**Looking for the right formation energy among crystals that contain strontium**

Here the goal is a formation energy of -1.3512 eV/atom, to within 0.1000 eV/atom, and the candidates are 10 crystals that contain strontium. Using LDA in SIESTA 5.4.2, we calculate them one at a time.

Here is the known mean atomic mass for each candidate:

```
candidate	structure	mean atomic mass (u)
Sr3Ga2Cl2O5	I4/mmm	46
SrFePbBi	I4/mmm	140
Sr2HfRuO6	P4/mbm	55
SrGeSe3	cubic perovskite	79
SrHfCu10	P6/mmm	75
BaSrZr2O6	Imm2	50
BaSr3Cl8	Pm-3m	57
SrAuO2	P4/mmm	79
RbSrLi2Se4	I4mm	63
Sr2HfTiO6	P4/mmm	50
```

Among crystals that contain strontium, a higher mean atomic mass has mostly gone together with a higher formation energy in earlier results. That helps decide which candidate to try. Our first calculation, for SrFePbBi, gives -0.0752 eV/atom. The value lies above the target. A crystal with a lower mean atomic mass should help, so SrGeSe3 (79 u) is next, giving -0.7564 eV/atom. That is too high, so the next pick has a lower mean atomic mass: RbSrLi2Se4, at 63 u. It gives -1.3450 eV/atom. This crystal fits the target of -1.3512 eV/atom, and the search ends here.